# Fermi velocity of NaSrIn2 (Heusler) as a function of strain along [110] under uniaxial stress

For NaSrIn2 (Heusler), the Fermi velocity should be 7.608 ×10⁵ m/s, within 0.020 ×10⁵ m/s. Which strain along [110] under uniaxial stress gives this? PBE calculations in VASP are used to find out. Runs are possible only at -2.4, -1.6, -0.8 and 0 %.

We begin at −0.8 % and get 7.886 ×10⁵ m/s.
Too high, and one run gives no direction. A second run follows at −1.6 %. It gives 7.785 ×10⁵ m/s.
From the last two runs, a straight line puts the target at about −3.00 %. The nearest setting is −2.4 %. There we get 7.608 ×10⁵ m/s.
The value lies within the tolerance, so we stop.

All runs described above are listed here in order.

```
strain (%)  mean Fermi velocity (×10⁵ m/s)
−0.8                                 7.886
−1.6                                 7.785
−2.4                                 7.608
```